## Locating a crystal of specified maximum zone-centre phonon frequency without LO shift among crystals of four elements

Candidates are drawn from 13 crystals of four elements, and for each in turn the maximum zone-centre phonon frequency without LO shift is calculated with SevenNet-0 in SevenNet 0.13.0. The aim is a value of 651 cm⁻¹, within 30 cm⁻¹. Values of the mean nearest-neighbour distance from earlier calculations are given for each candidate in the table below.

| candidate | structure | mean nearest-neighbour distance (Å) |
|---|---|---|
| Lu2SiGeO7 | Pm | 1.772 |
| AlIn4BiP4 | Cm | 2.544 |
| Y2PtSnO6 | R-3 | 2.147 |
| Hf2TaWC4 | C2/m | 2.238 |
| K2TaNbS6 | Fm-3m | 2.616 |
| InFe2Co4Pb | R-3m | 2.577 |
| HfNbCr2Mo4 | P4/mmm | 2.730 |
| Sr3Ru2SnO9 | P4/mmm | 2.164 |
| HfGeSn2O8 | Cm | 1.994 |
| Ga7As2P3N2 | Cm | 2.229 |
| Hf2SiGeO8 | P2/m | 1.899 |
| LaTaSn2O6 | R-3 | 2.135 |
| Nb2VRu3Si3 | Amm2 | 2.503 |

For crystals of four elements, earlier calculations indicate that the maximum zone-centre phonon frequency without LO shift is mostly lower where the mean nearest-neighbour distance is larger. The selection of candidates follows this trend.

The first candidate is Lu2SiGeO7, with a maximum zone-centre phonon frequency without LO shift of 964 cm⁻¹. The result exceeds the target. The next candidate is therefore Sr3Ru2SnO9, whose mean nearest-neighbour distance is larger at 2.164 Å, and it yields 721 cm⁻¹. Linear estimation from the last two results points to a mean nearest-neighbour distance near 2.277 Å. Hf2TaWC4, whose mean nearest-neighbour distance is 2.238 Å, is the closest left, and it gives 647 cm⁻¹. With the target of 651 cm⁻¹ met within the tolerance, the search ends here, after three runs, with this crystal.